At which strain along [001] under uniaxial stress does the Fermi velocity of Ca (fcc) reach 4.187 ×10⁵ m/s, within 0.007 ×10⁵ m/s? Calculations with PBE in SIESTA 5.4.2 answer this question. Only the following settings are available for the runs: -3, -2, -1 and 0 %.

With the first setting, 0 %, the value is 4.222 ×10⁵ m/s.

Because the opening run already used the outermost setting and came out too high, the search could move in one direction only. The next run used −2 %, with the result 4.134 ×10⁵ m/s.

The last two runs, joined by a straight line, point to about −0.8 %. Taking the nearest setting, −1 %, gives 4.183 ×10⁵ m/s.

The target of 4.187 ×10⁵ m/s is met within the tolerance, and no further runs are needed.